A search of crystals that contain germanium for a given density

Given 14 crystals that contain germanium, we look for one whose density equals 4.31 g/cm³ within 0.50 g/cm³, calculating candidates one by one with r2SCAN in VASP 6.6.1.

The mean atomic mass is already known for each candidate:

| candidate | structure | mean atomic mass (u) |
|---|---|---|
| PdIr3SiGe | Pmma | 130.63 |
| GeSnTeSe | Cm | 99.48 |
| ZrSiGeO6 | P2 | 31.99 |
| GaIr2Ge | Pmc2_1 | 131.70 |
| CsGeIBr2 | Amm2 | 98.45 |
| HfSiGe2O8 | Immm | 39.99 |
| Ca6Ge2SO | Fm-3m | 43.38 |
| Ge2PbTe2Se | Cm | 114.44 |
| ZrHf4GeO12 | I222 | 59.43 |
| CuGe | P2_13 | 68.09 |
| NiRuSiGe | Pmn2_1 | 65.12 |
| HfGe | NiAs type | 125.56 |
| GePbC2 | P3m1 | 75.96 |
| InGe4Bi3Te10 | Pm | 128.24 |

In earlier results for crystals that contain germanium, crystals with a higher mean atomic mass mostly have a higher density. This rule, which applies to crystals that contain germanium, directs the search. A first calculation, for PdIr3SiGe, yields a density of 15.15 g/cm³. The result exceeds the target. We therefore choose ZrSiGeO6, whose mean atomic mass is lower (31.99 u), and obtain 2.92 g/cm³. A linear estimate based on the last two runs points to a mean atomic mass of about 43.20 u. Ca6Ge2SO, at 43.38 u, is the nearest remaining choice and gives 2.94 g/cm³. The result falls short of the target. We therefore choose ZrHf4GeO12, whose mean atomic mass is higher (59.43 u), and obtain 4.35 g/cm³. The condition is satisfied, and the search is complete after four runs.